Finding the share of Ca replaced by Sr that gives Ca4InBi (P4mm) its target lattice parameter a

We want the share of Ca replaced by Sr at which the lattice parameter a of Ca4InBi (P4mm) comes to 4.877 Å, give or take 0.020 Å. Calculations with PET-OMat-S in UPET should tell us. For this study, runs are limited to 0, 37.5, 50, 87.5 and 100 %, with nothing in between.

Starting point: 100 %, which gives 5.239 Å. Run one was already at the end of the range, and the value was too high. That leaves one direction to go, so the next run used 87.5 %. Result: 5.206 Å. Right direction, not enough distance. The next run is further on, at 50 %, and gives 5.087 Å. Still short of the target after a step in the right direction, we continue to 37.5 %, which gives 5.048 Å. We are heading the right way, just not far enough yet. At 0 % the result is 4.890 Å. Close enough to the target of 4.877 Å, so we are done after five runs.